The task is to find the strain along [001] under uniaxial stress at which InBN2 (P-4m2) has a phonon-limited electron mobility at 300 K along the stress of 782 cm²/(V s). A result within 9 cm²/(V s) counts. We use r2SCAN in VASP. Mobilities combine HSE06 bands (VASP) with GGA electron–phonon couplings (Quantum ESPRESSO). We can only run the calculation at a fixed set of settings. These are -1.5, 0, +1.5 and +3 %.

We start at -1.5 %. The result is 593 cm²/(V s).

We started at the extreme setting. The value was too low. So we can only move in one direction, and +1.5 % comes next. It gives 724 cm²/(V s).

Draw a straight line through the last two runs. It reaches the target at about +2.8 %. The nearest available setting is +3 %. It gives 777 cm²/(V s).

This is close enough to the target of 782 cm²/(V s). We stop here.

All runs are collected in the following table. They appear in the order in which they were done.

| strain (%) | phonon-limited electron mobility at 300 K along the stress (cm²/(V s)) |
|---|---|
| -1.5 | 593 |
| 1.5 | 724 |
| 3 | 777 |